Using VASP 6.6.1 with LDA, I determine at which biaxial strain in the (001) plane the density of CdSb (Pbca) is 6.99 g/cm³, to within 0.01 g/cm³. My calculations are restricted to the settings -1.5, -0.75, 0, +0.75 and +1.5 %, so I cannot evaluate any value in between.

My first calculation is at 0 %, with a result of 7.05 g/cm³. So far the value is too high. It is known that stretching a crystal usually lowers its density. I therefore choose +1.5 % as the next setting and obtain 6.93 g/cm³. Drawing a straight line through the last two runs puts the target at roughly +0.75 %. I take +0.75 %, the nearest available, and get 6.99 g/cm³. With this the target is met, and I close the search after three runs.